Our target is a density of 4.874 g/cm³ for Ba3BPO7 (P6_3mc), within 0.004 g/cm³. We vary the strain along [0001] under uniaxial stress and calculate each setting with r2SCAN in VASP. We restrict the search to -1.5, -0.75, 0, +0.75 and +1.5 %, since the setup allows runs at these settings only.

We begin with a run at +1.5 %, which gives 4.802 g/cm³. The last run leaves the value too low. It is known that stretching a crystal usually lowers its density. Accordingly, the next run takes 0 %, giving 4.843 g/cm³. Still short of the target, we push further to -0.75 %, which gives 4.863 g/cm³. Drawing a straight line through the last two results, we expect the target at about -1.16 %. The closest setting we can use is -1.5 %, which gives 4.883 g/cm³. The results for the neighbouring settings -1.5 % and -0.75 % straddle 4.874 g/cm³, and neither is close enough. The search settles on -1.5 %, the closer of the two, with 4.883 g/cm³. A linear fit between them reaches the target at about -1.16 %.

We list the runs from this report in the table below, keeping the order in which they were made.

```
strain (%)  density (g/cm³)
1.5                   4.802
0                     4.843
-0.75                 4.863
-1.5                  4.883
```